We look for the strain along [001] under uniaxial stress at which ScCrH2 (Pmmm) has a maximum zone-centre phonon frequency without LO shift of 1364.1 cm⁻¹, within 1.0 cm⁻¹. The runs use MACE-MPA-0 in MACE 0.3.16. The available settings are -1, 0, +1 and +2 %. No other settings can be run.

The first run, at +2 %, gives 1336.8 cm⁻¹.

After a first run at the end of the range that came out too low, only one direction is left. +1 % gives 1346.8 cm⁻¹.

A linear estimate from the last two runs points to about −0.7 %. We run the nearest setting, −1 %, and get 1363.8 cm⁻¹.

This is within the tolerance, so the search ends.